**Setting biaxial strain in the (001) plane to reach a given mean nearest-neighbour distance in NiSi (Pnma)**

Search over biaxial strain in the (001) plane for NiSi (Pnma). Goal: mean nearest-neighbour distance = 2.274 Å within 0.001 Å. Runs: PBEsol, VASP 6.6.1. Runs are available only at -0.8, 0, +0.8 and +1.6 %.

At 0 %: 2.264 Å.

+1.6 % was chosen next because stretching a crystal usually moves its atoms apart and the value so far is too low. It gives 2.276 Å.

Since the target falls between 0 % and +1.6 %, the next run is at +0.8 %. It gives 2.270 Å.

Between +0.8 % and +1.6 %, which are neighbours among the available settings, the result passes 2.274 Å, but neither run is within tolerance. Best available: +1.6 %, 2.276 Å. Estimated crossing by linear interpolation: about +1.33 %.